**Which shear strain between [001] and [010] gives SiGe3O8 (P2) the wanted mean nearest-neighbour distance**

I looked for the shear strain between [001] and [010] at which the mean nearest-neighbour distance of SiGe3O8 (P2) comes to 1.7932 Å, within 0.0005 Å, using rigid-ion Morse in LAMMPS. Settings other than 0, +1.5, +3 and +4.5 % cannot be run.

I started at 0 %, which gives 1.8036 Å. With the first run at the limit of the range giving a value that was too high, every remaining setting lies on one side of it. Next in line was +1.5 %, which gave 1.8013 Å. The value moved toward the target but did not reach it. At +3 %, further along, it is 1.7976 Å. The linear estimate from the last two runs is about +4.8 %. The closest setting available is +4.5 %, giving 1.7933 Å. The result is within the tolerance. The search is finished after four runs.